**Selecting among crystals that contain hydrogen by minimum direct gap**

For 8 crystals that contain hydrogen, the minimum direct gap is calculated with PBEsol in SIESTA, candidate by candidate, until one reaches 3.02 eV within 0.10 eV. A prior relaxation with r2SCAN provided the crystal structures for these calculations.

The known mean atomic mass of the candidates is as follows.

| candidate | mean atomic mass (u) |
|---|---|
| K3SiH7 (P4/mbm) | 14 |
| BaSrHN (Cm) | 60 |
| MgH2 (rutile) | 9 |
| Cs2PtH3F3 (Fmm2) | 58 |
| Ca3H2I4 (I4/mmm) | 70 |
| NaP3H2O9 (P-1) | 17 |
| SrAlSnH (P3m1) | 59 |
| NaSb3H2O9 (P-1) | 36 |

Earlier results for crystals that contain hydrogen show that those with a higher mean atomic mass mostly have a smaller minimum direct gap. The search uses this to choose the next candidate. The search starts with NaP3H2O9, which gives 5.60 eV. Too high. The next candidate, BaSrHN, has a higher mean atomic mass of 60 u and gives 1.88 eV. Too low. The next candidate, NaSb3H2O9, has a lower mean atomic mass of 36 u and gives 1.90 eV. Result of the search: no match. Over three runs, the computed values together with the search rule have placed the expected mean atomic mass between 17 u and 36 u, and no untried candidate is in that range. The closest value obtained is 1.90 eV for NaSb3H2O9.